At which pressure does the change in volume per atom of ZrHf (WC type) come to -2.65 %, within 0.20 %? Calculations with PBEsol, run in VASP, are used to answer this. The available settings are limited to 1.5, 3, 4.5 and 6 GPa.

The first run is made at 4.5 GPa. Result: -3.88 %. The value is too low, and the direction to go is not yet clear. A second run at 1.5 GPa gives -1.37 %. A straight line through the two latest results meets the target at about 3.0 GPa. The setting 3 GPa is taken as nearest and gives -2.66 %. The target of -2.65 % is met within the tolerance. The search is complete after three runs.